The aim was to find which of 10 crystals that contain tellurium has a lattice thermal conductivity at 300 K of 3.0 W/(m K) to within 0.1 W/(m K). Candidates were calculated one after another with the unnamed plane-wave code at the PBEsol level. Values of the Debye temperature are available from earlier calculations for all candidates and are collected in the following table.

| candidate | elastic Debye temperature (K) |
|---|---|
| SnPb3Te2Se2 (R3m) | 204 |
| Hg4Te2SeS (P3m1) | 140 |
| Zn6Te3Se2S (P3m1) | 249 |
| Hg6Te3Se2S (P3m1) | 138 |
| SnPb3Te4 (C2/m) | 195 |
| CdAg2SnTe4 (I-42m) | 156 |
| Cd6Te3Se2S (P3m1) | 168 |
| TlAgHg2Te4 (I-42m) | 138 |
| CdAg2SiTe4 (I-42m) | 171 |
| GaAgTe2 (I-42d) | 187 |

The choice of the next candidate was based on earlier results for crystals that contain tellurium, according to which a higher Debye temperature is mostly accompanied by a higher lattice thermal conductivity at 300 K.

The calculation for CdAg2SnTe4, chosen as the first candidate, yielded 1.8 W/(m K). The result lay below the target. Accordingly, a candidate with a higher Debye temperature was selected, namely Cd6Te3Se2S (168 K), which gave 3.1 W/(m K). This crystal matches the target of 3.0 W/(m K) within the tolerance and was accordingly taken as the result of the search.